## TaWCN (R3m): finding the strain along [0001] under uniaxial stress that gives the wanted uniaxial stress

For TaWCN (R3m), which strain along [0001] under uniaxial stress gives a uniaxial stress of 3.6 GPa? A result within 0.8 GPa counts. We find out with PET-MAD-S 1.6 in UPET. Pick from -3, -1.5, +1.5 and +3 %. Those are the only settings we can run.

The first try is at +3 %, and it gives 7.0 GPa. With the value too high, we look to what we know: more stretching needs more tensile stress. This points to -1.5 %, which gives -4.7 GPa. From the last two runs, a linear estimate puts the target at about +1.7 %. We take +1.5 %, the closest available. It gives 3.5 GPa. That is within the tolerance, so the search stops here.